The thickness of a hydrogen-capped film with (111) faces at which C (diamond) attains a specified minimum direct gap

This brief records a search for the thickness of a hydrogen-capped film with (111) faces that brings the minimum direct gap of C (diamond) to 2.637 eV, to within 0.020 eV, using PBEsol as implemented in Quantum ESPRESSO. Results can be obtained at 4.1, 8.2, 12.3 and 16.4 Å. Intermediate or additional settings are not available.

Starting at 4.1 Å, the value obtained is 3.050 eV.
An extreme setting was used for the first run, and the resulting value exceeded the target. The remaining settings all lie on one side of it. Of these, 12.3 Å came next and gave 2.747 eV.
Because the previous step fell short, the search proceeds further, to 16.4 Å. The value obtained is 2.650 eV.
The value is sufficiently close to the target of 2.637 eV, and the search is complete after three runs.